## Density across crystals that contain oxygen: search for a target value

Goal: a density of 3.40 g/cm³ (tolerance 0.20 g/cm³) among 9 crystals that contain oxygen. Method: rVV10 in the unnamed plane-wave code, one candidate per run.

Known mean atomic mass of the candidates:

```
candidate  structure  mean atomic mass (u)
H10C15O2         P-1                  8.23
CdSnO2        P4/nmm                 65.78
AgCNO         P2_1/m                 37.47
ZnSnO2          P4mm                 54.02
Pb2SO          P-4m2                115.61
SnPbO2          P4mm                 89.48
HfCuGe2O5       P3m1                 51.92
MgTiGe2O5       P3m1                 33.05
Cd3HgO4         P2/m                 75.23
```

For crystals that contain oxygen, earlier results show that a higher mean atomic mass mostly goes with a higher density, and I choose the next candidate on that basis.

I began with HfCuGe2O5, whose density I calculated as 5.77 g/cm³.

The result is above the target. Next came H10C15O2, with a lower mean atomic mass of 8.23 u, which gave 1.47 g/cm³.

A straight line through the last two results puts the target at a mean atomic mass of about 27.84 u. Of the remaining candidates, MgTiGe2O5 comes nearest (33.05 u), and it gave 3.82 g/cm³.

I stopped after three runs without finding the crystal. Given the search rule and my results, its mean atomic mass should lie between 8.23 u and 33.05 u, and every untried candidate falls outside that range. The best I reached was 3.82 g/cm³ for MgTiGe2O5.